This part of the data set asks which of 13 crystals that contain oxygen has a refractive index of 2.23, within 0.03. The refractive index is calculated for one candidate at a time with r2SCAN+D3(BJ)-ATM in the unnamed code.

The following table collects the band gap of the candidates, as found in earlier calculations.

```
candidate	band gap (eV)
AlGaCu2O4 (R-3m)	1.7
Ba3Nb2O8 (R-3m)	5.3
KNaNb2O6 (R3m)	2.7
YAlO3 (R-3c)	5.7
TiSiO4 (I-4m2)	2.4
KBrO3 (R3m)	4.1
LiTa2AgO6 (R3)	2.8
AlCdNO (Pmc2_1)	1.2
MgTiO3 (P4mm)	3.4
YV2GaO8 (I-4)	2.3
ZrHfO4 (I-4m2)	4.6
Ca4Bi2O (I4/mmm)	1.2
MgCO3 (R-3c)	5.8
```

Within crystals that contain oxygen, previous results show an opposite trend between the two properties: as the band gap increases, the refractive index mostly decreases. The next candidate is chosen with this in mind. For the first candidate, Ca4Bi2O, the calculation gives 2.95. That is above the target. The next candidate therefore has a larger band gap: ZrHfO4, at 4.6 eV, which gives 2.00. By a linear estimate from the last two results, the target corresponds to a band gap near 3.8 eV. The closest remaining candidate is KBrO3 (4.1 eV), which yields 1.68. KBrO3 did not follow the rule of thumb: its result lies further from the target. The band gap is therefore not all that matters. The search goes on. To bring the result up, the search picks a crystal with a smaller band gap: YV2GaO8 (2.3 eV). It gives 2.32. A linear estimate from the last two results places the target near a band gap of 2.6 eV. The closest remaining candidate is KNaNb2O6, at 2.7 eV. It gives 2.21. With this result the search is complete. It took five runs in total.